### Finding a wanted volume per atom among crystals that contain sulfur

Among 13 crystals that contain sulfur, we look for a volume per atom of 23.174 Å³, with a tolerance of 0.500 Å³. The volume per atom is calculated with PET-OMAD-S in UPET 0.3.1, one crystal after another. The known mean atomic mass of each candidate is given in the following table.

| candidate | mean atomic mass (u) |
|---|---|
| Sc2CuAgS4 (I-42m) | 48.7 |
| Mg2ZnCd3S6 (P2/m) | 53.6 |
| SnSeS (Imma) | 76.6 |
| GaCuSeS (P-4) | 61.1 |
| TlBiS2 (P-6m2) | 119.4 |
| Cd3HgS4 (P3m1) | 83.3 |
| Mg4Cd2Te3Se2S (Cm) | 74.6 |
| ZnHgS2 (R3m) | 82.5 |
| Ge2TeS (Cm) | 76.2 |
| Na2Mg3P2S (P4/mmm) | 26.6 |
| Cs2TaAgS4 (Fddd) | 85.4 |
| CsCuS2 (Cmcm) | 65.1 |
| Mg2Zn4Se5S (P3m1) | 61.4 |

Earlier results for crystals that contain sulfur show that those with a higher mean atomic mass mostly have a larger volume per atom. This guides the choice of candidates. We start with Cs2TaAgS4, which gives 31.450 Å³. This is too high, so we go to a crystal with a lower mean atomic mass: Sc2CuAgS4, whose mean atomic mass is 48.7 u. It gives 21.582 Å³. A linear estimate from the last two results places the target near a mean atomic mass of 54.6 u. The closest remaining candidate is Mg2ZnCd3S6, with 53.6 u. It gives 18.476 Å³. The result for Mg2ZnCd3S6 moved away from the target, against the rule of thumb. So the mean atomic mass is not all that counts. We continue the search. Since the value is too low, we move to Ge2TeS, which has a higher mean atomic mass (76.2 u). The result is 23.055 Å³. This is the crystal we were after, which ends the search after four runs.